# Finding the biaxial strain in the (111) plane that gives SrTe (rock salt) a chosen band gap

The aim here is to find the biaxial strain in the (111) plane at which SrTe (rock salt) has a band gap of 1.40 eV, within 0.01 eV. The band gap was calculated with PBEsol in Quantum ESPRESSO. The setting can take only the values 0, +1.2, +2.4 and +3.6 %, and no other values were available for the calculations.

The search begins at 0 %, with a result of 1.53 eV. Because the first run was made at an extreme setting and its value came out too high, the search can move in one direction only. With +2.4 %, the result is 1.45 eV. The linear estimate based on the last two runs is about +3.9 %. At +3.6 %, the nearest setting available, the result is 1.40 eV. This value is close enough to the target of 1.40 eV, and no further runs are needed.